## Finding the right biaxial strain in the (001) plane for a chosen density in TaNb2N3 (Cm)

At which biaxial strain in the (001) plane does the density of TaNb2N3 (Cm) reach 10.862 g/cm³, give or take 0.020 g/cm³? Calculations with PBEsol in VASP can answer that. The possible settings are -2.4, -1.6, -0.8 and 0 %. Runs at other values are not an option.

A first calculation at -2.4 % yields 10.992 g/cm³.

The value so far is too high. Since stretching a crystal usually lowers its density, the next setting to try is -1.6 %, which gives 10.869 g/cm³. With this result inside the tolerance, the search is complete after two runs.